We sought the biaxial strain in the (100) plane at which the density of Cd4HgTe3S2 (Cm) reaches 5.533 g/cm³, within 0.010 g/cm³, using MACE-MPA-0 calculations in MACE. Only the settings -2, -1, 0, +1 and +2 % are accessible in the present set of runs.

We started at −1 %, which gives 5.700 g/cm³. At this stage the result was too high. It is known that stretching a crystal usually lowers its density, so 0 % was chosen next, giving 5.644 g/cm³.

A straight line through the last two runs reaches the target at about +2.0 %. The nearest available setting, +2 %, gives 5.532 g/cm³. Since this result is within the tolerance, no further runs were needed. In total, the search took three runs.